The task is to find the biaxial strain in the (010) plane at which In5Sn (C2/m) has a density of 7.490 g/cm³, to within 0.003 g/cm³. The calculations use PBEsol in VASP. We can only run the calculation at the following settings: -1.5, -0.75, 0, +0.75 and +1.5 %.

At 0 %, the starting point, the result is 7.441 g/cm³. The value so far is too low. Since stretching a crystal usually lowers its density, the next run uses -0.75 %, which gives 7.483 g/cm³.

We moved in the right direction, just not far enough. The next run, at -1.5 %, gives 7.500 g/cm³. No available setting meets the target. The neighbouring settings -1.5 % and -0.75 % bracket 7.490 g/cm³, yet neither result is within the tolerance. We keep -0.75 % as the closest, with 7.483 g/cm³, and note that a straight line between the two results crosses 7.490 g/cm³ at about -1.06 %.